# Locating the strain along [001] under uniaxial stress at which ScGa2In3N6 (C2/m) reaches a target volume per atom

For ScGa2In3N6 (C2/m), we search for the strain along [001] under uniaxial stress that brings the volume per atom to 11.39 Å³ within 0.01 Å³. Each run is a PBEsol calculation in VASP 6.6.1. Only the settings 0, +1, +2 and +3 % can be computed, and the search is restricted to these values.

The first run, at 0 %, gives 11.33 Å³.

The result so far is too low, and stretching a crystal usually gives it more volume. On that basis the search continues with +1 %, which returns 11.38 Å³. The result lies within the tolerance, which completes the search after two runs.